Which of 9 crystals of three elements has a maximum zone-centre phonon frequency without LO shift of 312.5 cm⁻¹, within 10.0 cm⁻¹? The maximum zone-centre phonon frequency without LO shift is calculated for one candidate at a time, with rev-vdW-DF2 in Quantum ESPRESSO. Listed below, for each candidate, is the mean nearest-neighbour distance as obtained in earlier calculations.

| candidate | mean nearest-neighbour distance (Å) |
|---|---|
| LaTeCl (P6_3mc) | 3.017 |
| GeSiC2 (P-6m2) | 1.829 |
| PbIBr (P3m1) | 3.122 |
| BiSbSe3 (R3m) | 2.884 |
| GaInS2 (Cm) | 2.420 |
| MoTeSe (P6_3mc) | 2.612 |
| WMoSe4 (P-6m2) | 2.536 |
| AlSiSe (R-3m) | 2.421 |
| Ga2TeSe (P-6m2) | 2.518 |

Earlier results for crystals of three elements show that those with a larger mean nearest-neighbour distance mostly have a lower maximum zone-centre phonon frequency without LO shift. This was used to guide the choice of candidates. The search begins with AlSiSe, which gives 488.4 cm⁻¹. A crystal with a larger mean nearest-neighbour distance is required, as the last value is too high. MoTeSe, whose mean nearest-neighbour distance is 2.612 Å, yields 315.2 cm⁻¹. The target 312.5 cm⁻¹ is thereby met, so this crystal was taken as the one looked for.